### Searching crystals of space group R3m for a target Fermi velocity

Among 9 crystals of space group R3m, one with a Fermi velocity of 2.7 ×10⁵ m/s, within 0.3 ×10⁵ m/s, is sought. Candidates are calculated one at a time with LDA in VASP 6.6.1. The calculations start from structures already relaxed with PBEsol.

The mean atomic mass of each candidate is already known:

```
candidate  mean atomic mass (u)
VAlGe2                       56
AlBiSbAs                    108
MnCdSeS                      70
TiTaCN                       64
SiGePbC                      80
HfTiCN                       63
CdSnTeSe                    109
ZrVSiC                       46
CdGeAsP                      73
```

The choice rests on earlier results for crystals of space group R3m, in which a higher mean atomic mass mostly comes with a higher Fermi velocity.

The first candidate is SiGePbC, and its Fermi velocity comes out as 9.1 ×10⁵ m/s. That is too high, so a crystal with a lower mean atomic mass comes next: ZrVSiC, with 46 u. It gives 2.7 ×10⁵ m/s. This crystal meets the target within the tolerance, which ends the search.